Volume per atom search among crystals that contain palladium

Goal: a volume per atom of 14.6 Å³, within 0.3 Å³, among 9 crystals that contain palladium. Method PBEsol, program Quantum ESPRESSO 7.5, one crystal per run.

Mean atomic mass is available for every candidate:

```
candidate    structure  mean atomic mass (u)
InPd3       Cu3Au type                   109
MnPd3       Cu3Au type                    94
InNiAuPd          P3m1                   119
LiGaPdF6         P-31c                    33
AuPdSn          I4/mmm                   141
PdSb         NiAs type                   114
PdPtIr2Si4          Pm                   100
Al4NiPdO8        F-43m                    29
Ag6AuPd         P4/mmm                   119
```

Previous results for crystals that contain palladium: higher mean atomic mass, mostly larger volume per atom. Used to order the candidates. LiGaPdF6 first. Result 11.4 Å³. To bring the result up, MnPd3 is calculated next, with a higher mean atomic mass of 94 u. It gives 14.3 Å³. This is the crystal sought. Search closed.